The pressure is varied until the calculated mean nearest-neighbour distance of TiNiGe (Pnma) comes within 0.0020 Å of 2.3863 Å. All runs use PBEsol in Quantum ESPRESSO. Runs are restricted to the settings 0, 3, 6 and 9 GPa.

A first calculation at 6 GPa gives a value of 2.3984 Å.

At this stage the result was too high. It is known that pressure usually brings the atoms closer together. Accordingly, the search moved to 9 GPa, where the calculated value was 2.3868 Å.

As this is within the tolerance of the target value, no further runs were made. The search required two runs.